Calculations with SevenNet-0 in SevenNet 0.13.0 are made one candidate at a time, to find which of 8 crystals of space group I-4m2 that contain tellurium has a formation energy of -0.49 eV/atom, within 0.03 eV/atom.

Each candidate's mean nearest-neighbour distance has been calculated before, and the values are listed below.

\begin{tabular}{lr}
\hline
candidate & mean nearest-neighbour distance (Å) \\
\hline
Zn3Te2Se & 2.60 \\
GeSb2Te4 & 3.03 \\
Sc2GeTe2S2 & 2.71 \\
Sc2GeTe4 & 2.91 \\
Y2TeSe2 & 2.83 \\
Mg3Te2Se & 2.71 \\
YGeSbTe4 & 3.05 \\
Bi2TeSe2 & 2.90 \\
\hline
\end{tabular}

Earlier results for crystals of space group I-4m2 that contain tellurium show that those with a larger mean nearest-neighbour distance mostly have a higher formation energy as well, which helps guide the choice.

To begin, Y2TeSe2 is calculated. Its formation energy is -1.53 eV/atom.

To bring the value up, a crystal with a larger mean nearest-neighbour distance is chosen: YGeSbTe4, at 3.05 Å. It gives -0.49 eV/atom.

This is the crystal the search was looking for, found after two runs.